At what strain along [010] under uniaxial stress does the density of ZrPtS4 (P2/m) reach 5.87 g/cm³ within 0.01 g/cm³? Runs with PBE+D3(BJ) in VASP settle this. Calculations are available only at -4.5, -3, -1.5 and 0 %, so the answer must be chosen from these settings.

The search begins at -4.5 % with a value of 5.94 g/cm³. The value so far is too high. Since stretching a crystal usually lowers its density, the next run uses -3 %, which gives 5.90 g/cm³. A straight line through the last two runs reaches the target near -1.9 %. The nearest available setting, -1.5 %, gives 5.86 g/cm³. The result is within the tolerance, which ends the search after three runs.